Which of 9 crystals that contain cadmium reaches a longitudinal speed of sound of 4.7 km/s, within 0.1 km/s? Candidates are calculated one after another with PET-OMat-S in UPET 0.3.1. Each candidate's mean atomic mass is known in advance:

| candidate | structure | mean atomic mass (u) |
|---|---|---|
| MgBeCd2S4 | P3m1 | 48.3 |
| Mg2ZnCdSe4 | P3m1 | 67.8 |
| Mn2CdSi | P4/mmm | 62.6 |
| Mg4BeCdTe6 | Cm | 82.0 |
| CrCdS2 | R3m | 57.1 |
| Cd3Ni | Cu3Au type | 99.0 |
| CdHgS2 | P-4m2 | 94.3 |
| Zn2CdHgTe2Se2 | Pm | 107.1 |
| RbCdBr3 | cubic perovskite | 87.5 |

The choice is guided by earlier results for crystals that contain cadmium: where the mean atomic mass is higher, the longitudinal speed of sound is mostly lower.

First run: Mn2CdSi, giving 4.5 km/s.

The value is too low. CrCdS2, whose mean atomic mass is lower at 57.1 u, gives 4.1 km/s.

The result for CrCdS2 moved away from the target, against the rule of thumb. Mean atomic mass is not the only factor. MgBeCd2S4 follows, chosen for its lower mean atomic mass of 48.3 u. Result: 4.7 km/s.

With this result inside the tolerance, this crystal is the answer. The search ends.